**Density of Ge3SnO8 (C2/m) as a function of biaxial strain in the (001) plane**

This search determines the biaxial strain in the (001) plane that gives Ge3SnO8 (C2/m) a density of 6.117 g/cm³ within 0.006 g/cm³. Each run is a SevenNet-0 calculation in SevenNet. Only the following settings can be computed: -1, -0.5, 0, +0.5 and +1 %.

The search begins at 0 %, which gives 6.172 g/cm³.

The next run uses +1 % and gives 6.116 g/cm³. It was chosen because the value so far is too high and stretching a crystal usually lowers its density. This meets the target within the tolerance. The search ends after two runs.